## Effective hole mass of Rb2GeSe3 (C2/m) as a function of strain along [001] under uniaxial stress

The task for Rb2GeSe3 (C2/m) is to find the strain along [001] under uniaxial stress that brings its effective hole mass to 1.313 mₑ, within 0.005 mₑ, using LDA calculations in CP2K. The geometries used here come from an earlier relaxation with PBEsol. Of all possible settings, only -2.4, -1.6, -0.8 and 0 % can be used in a run.

Starting point 0 % yields 1.407 mₑ.

With the starting run at the edge of the range and its value too high, all remaining candidates lie on one side. Result for -0.8 %: 1.371 mₑ.

The target should fall at about -2.09 %, going by a straight line through the last two runs. -2.4 % is the nearest available choice and gives 1.310 mₑ.

This meets the tolerance. Search finished.